A crystal with a band gap of 0.92 eV, to within 0.10 eV, is to be found among 12 crystals that contain nitrogen. Each candidate is calculated in turn with RPBE in VASP 6.6.1. Prior to these calculations, all structures were relaxed with PBE. The candidates are listed below together with their known mean atomic mass.

```
candidate         mean atomic mass (u)
Y2InN3 (I4/mmm)                   55.8
Hf2TiN2 (R3m)                     86.6
BeSiN2 (I-42d)                    16.3
Ga2InN3 (I4/mmm)                  49.4
GaAlN2 (P3m1)                     31.2
ZrHfNbN3 (P3m1)                   67.4
AlIn2BN4 (Cm)                     40.4
WMoN2 (P3m1)                      77.0
YSc2Ga2N5 (R3m)                   38.8
YSc3AlN5 (R3m)                    32.1
ZrTi2N3 (I4/mmm)                  38.2
TaMoN2 (P-6m2)                    76.2
```

A trend known from earlier results for crystals that contain nitrogen was used: a higher mean atomic mass mostly goes with a smaller band gap.

1. First, TaMoN2 is calculated, giving a band gap of 0.00 eV.
2. Since the value is too low, a candidate with a lower mean atomic mass is chosen. Y2InN3 (55.8 u) gives 0.86 eV.

The target 0.92 eV is thereby met, so this crystal was taken as the one looked for.